The question addressed here is what biaxial strain in the (111) plane gives PbS (rock salt) a minimum direct gap of 1.191 eV, to within 0.001 eV. Each step is a calculation with mBJ, carried out in VASP 6.6.1. Before these calculations, all geometries had been optimised using r2SCAN. The available settings are limited to -1.5, 0, +1.5 and +3 %.

Starting at +1.5 %, the value obtained is 1.187 eV. The value is below the target. With only one point the direction is unclear, so +3 % is tried next, giving 1.193 eV. The settings +1.5 % and +3 % are adjacent, and their results bracket 1.191 eV. Neither is close enough, so no setting is accepted. The nearest result is 1.193 eV, from +3 %, and a straight line between the two points crosses the target at about +2.5 %.